The aim is to find the biaxial strain in the (0001) plane at which Al3P2N (P3m1) has a density of 2.518 g/cm³ within 0.010 g/cm³, using r2SCAN calculations in VASP 6.6.1. Runs are available only at -3, -1.5, 0, +1.5 and +3 %.

Run 1 at +3 %: 2.463 g/cm³.

The current value is too low, and stretching a crystal usually lowers its density. This points to +1.5 % as the next setting. It gives 2.519 g/cm³. The value falls inside the tolerance, and the search ends here.